Among 10 crystals of two elements, one with a density of states near the Fermi level of 0.20 states/eV per atom within 0.02 states/eV per atom is sought. revPBE+D3(BJ) calculations in CP2K, one candidate at a time. Below are the mean nearest-neighbour distances of all candidates, as calculated earlier.

```
candidate    structure  mean nearest-neighbour distance (Å)
LaTe         rock salt                                3.192
ZnAg         CsCl type                                2.685
TeSe       zinc blende                                2.874
BN             WC type                                1.795
In2O             Pn-3m                                2.205
LuB2            P6/mmm                                2.092
AlP          rock salt                                2.476
LaCu2           P6/mmm                                2.689
LaGa2           P6/mmm                                2.750
AlSb         rock salt                                2.819
```

In earlier results for crystals of two elements, mean nearest-neighbour distances and densities of states near the Fermi level mostly rise together: a larger mean nearest-neighbour distance usually means a higher density of states near the Fermi level. This guides the choice.

LuB2 first. Its density of states near the Fermi level comes out as 0.28 states/eV per atom. The result is too high, which points to a smaller mean nearest-neighbour distance. The next candidate is therefore BN, with a mean nearest-neighbour distance of 1.795 Å, and it gives 0.21 states/eV per atom. This crystal is the one looked for, and the search ends here.